To find the biaxial strain in the (10-10) plane that gives ZrN (NiAs type) a volume per atom of 12.542 Å³ (within 0.020 Å³), I ran UPET with PET-OMat-S at several settings. We can only run it at 0, +0.75, +1.5 and +2.25 %.

At 0 %, the result was 12.152 Å³. The value so far is too low. We know that stretching a crystal usually gives it more volume. So I tried +0.75 % next. It gives 12.278 Å³. From the last two runs, a linear estimate gives roughly +2.32 %. So I ran +2.25 %, the nearest setting. That gave 12.543 Å³. This lies within the tolerance of the target. The search took three runs.